**The density of Cu3Pt (Cu3Au type) as a function of strain along [001] under uniaxial stress**

To pin down the strain along [001] under uniaxial stress at which Cu3Pt (Cu3Au type) had a density of 12.933 g/cm³, within 0.004 g/cm³, a series of PBEsol runs was made in VASP. Only a fixed set of settings was available for the simulations: -1.2, 0, +1.2 and +2.4 %.

The search began at 0 %, which gave 12.958 g/cm³. With the current value too high, the search drew on a basic fact: stretching a crystal usually lowers its density. Following it, the next run was made at +2.4 % and gave 12.898 g/cm³.

The last two runs, joined by a straight line, pointed to roughly +1.0 %. At +1.2 %, the closest setting on offer, the result was 12.931 g/cm³. This result fell within the tolerance, so no further runs were needed. In all, the search took three runs.